The biaxial strain in the (001) plane at which BaPd2As2 (I4/mmm) attains a specified mean nearest-neighbour distance

For BaPd2As2 (I4/mmm), the question is which biaxial strain in the (001) plane yields a mean nearest-neighbour distance of 2.7678 Å, within 0.0010 Å. The answer is sought through PET-MAD-S 1.6 calculations performed with UPET. The admissible settings are limited to 0, +1.2, +2.4 and +3.6 %.

The first run, at 0 %, gives 2.7481 Å. At this stage the result is too low. It is known that stretching a crystal usually moves its atoms apart. The search therefore moves to +1.2 %, where the value is 2.7590 Å. A linear estimate from the last two results places the target near +2.2 %. At +2.4 %, the closest setting available, the value is 2.7674 Å. This meets the target within the tolerance. The search concludes after three runs.